The question addressed here is which of 13 crystals of four elements has a minimum direct gap of 4.072 eV, within 0.100 eV. The minimum direct gap is calculated for one candidate at a time with HSE06 in VASP. The crystal structures used in these calculations had previously been relaxed with PBEsol. For all candidates, the mean atomic mass is available beforehand and appears in the table that follows.

| candidate | structure | mean atomic mass (u) |
|---|---|---|
| BaSrTi2O6 | Pmm2 | 41.7 |
| Sr3HfTi2O9 | P-3m1 | 45.4 |
| Ba2HfTiO6 | P4mm | 59.7 |
| Zn2CdSe2S | P3m1 | 72.2 |
| Ba2ZrHfO6 | P4/mmm | 64.0 |
| AlGaBN3 | P3m1 | 24.9 |
| AlIn2Sb2P | Imm2 | 88.5 |
| Cs2NaInF6 | Fm-3m | 51.8 |
| V2AuSbO7 | C2 | 48.4 |
| HfGe2SnO8 | Cmmm | 47.5 |
| RbHf2InO6 | P4/mmm | 65.3 |
| BaCuTeF | P4/nmm | 86.9 |
| HfTi2Pb3O9 | Pmm2 | 69.3 |

The choice of candidates rests on earlier findings for crystals of four elements, according to which their mean atomic masses and minimum direct gaps mostly vary in opposite directions. For AlIn2Sb2P, the first candidate, the minimum direct gap is found to be 0.875 eV. Since the value falls short of the target, the search turns to a crystal with a lower mean atomic mass, namely Cs2NaInF6 (51.8 u). The result is 7.848 eV. Joining the last two results by a straight line indicates a mean atomic mass of roughly 71.7 u for the target. The nearest remaining candidate is Zn2CdSe2S (72.2 u), which gives 2.350 eV. A linear estimate from the last two results puts the target near a mean atomic mass of 65.8 u. Of the candidates still available, RbHf2InO6, at 65.3 u, is closest, and its calculation yields 3.239 eV. A straight line through the last two results places the target at a mean atomic mass of about 58.8 u. Among the remaining candidates, Ba2HfTiO6 comes nearest, with 59.7 u, and gives 4.040 eV. This crystal thus satisfies the condition of the search, which ends here.